Screening crystals that contain titanium for a specified degree of spin polarisation near the Fermi level

The aim is to find, among 8 crystals that contain titanium, one with a degree of spin polarisation near the Fermi level of 100.87 %, within 2.00 %. Candidates are calculated one by one with PBEsol in the unnamed code. Earlier calculations give the mean nearest-neighbour distance of each candidate:

| candidate | mean nearest-neighbour distance (Å) |
|---|---|
| ZrTi3CrN5 (I4mm) | 2.0556 |
| ZrTiCrN3 (P3m1) | 2.1134 |
| TiCo6AgC2 (P4/mmm) | 2.0090 |
| ScTiAl2O6 (R3) | 1.9061 |
| Ti3CrCN3 (Cm) | 2.0519 |
| TiMnCo (Imma) | 2.4242 |
| TiCrCN (P4/mmm) | 2.0522 |
| TiAg3 (P6_3/mmc) | 2.8402 |

Among crystals that contain titanium, a larger mean nearest-neighbour distance mostly goes with a lower degree of spin polarisation near the Fermi level, according to earlier results. The search uses this.

Starting with TiCo6AgC2 gives a degree of spin polarisation near the Fermi level of 51.67 %. The result falls short of the target. Next is a crystal with a smaller mean nearest-neighbour distance, ScTiAl2O6 (1.9061 Å), which gives 99.99 %. It matches the target of 100.87 %. Search complete after two runs.